The question addressed here is at which share of Ge replaced by Si the lattice parameter a of GeS2 (P4_2/nmc) comes to 3.432 Å within 0.006 Å. Calculations with rev-vdW-DF2 in VASP provide the answer. Calculations are available only at the settings 0, 25, 50, 75 and 100 %.

At 0 %, the initial run gives 3.499 Å. The value from the first run, made at the end of the available range, is too high. The search accordingly moves to the settings that remain on one side, beginning with 50 %, which gives 3.432 Å. The target of 3.432 Å is thereby met within the tolerance, and the search ends after two runs.